**How we set the mean nearest-neighbour distance of ZnSe (wurtzite) by changing the share of Se replaced by S**

We used CP2K 2026.2 with LDA to work out which share of Se replaced by S gave ZnSe (wurtzite) a mean nearest-neighbour distance of 2.3598 Å, allowing 0.0060 Å either way. Only the settings 0, 25, 50, 75 and 100 % are admissible for the calculations.

We started at 75 % and got 2.3134 Å. That was too low, and from one run we could not tell which way to move, so we ran a second one at 25 %. It gave 2.3619 Å. That fell inside the tolerance, and we were done after two runs. Between the runs, an interpolation put exactly 2.3598 Å at roughly 27.2 %.